Selection of a crystal by mean nearest-neighbour distance from crystals of space group Imm2 that contain nitrogen

Calculations with PBEsol in VASP 6.6.1 were made for one candidate after another, to find among 8 crystals of space group Imm2 that contain nitrogen one with a mean nearest-neighbour distance of 2.20 Å within 0.01 Å. The known values of mean atomic mass for the candidates were:

```
candidate   mean atomic mass (u)
Ta5CrC3N3                     86
Al6InAs2N5                    35
In5P3N2                       70
HfTiNbN3                      60
Nb5V2C3N4                     47
Bi3N5                         87
Hf2TiNb4N7                    62
ZrHfTi3N5                     48
```

Since earlier results for crystals of space group Imm2 that contain nitrogen had mostly paired a higher mean atomic mass with a larger mean nearest-neighbour distance, this relation was used to pick the next candidate.

1. The search started with Ta5CrC3N3, for which the result was 2.03 Å.
2. A result that low called for a higher mean atomic mass. The next candidate, Bi3N5, with a mean atomic mass of 87 u, gave 2.20 Å.

This crystal was the one sought, and no further candidates were examined.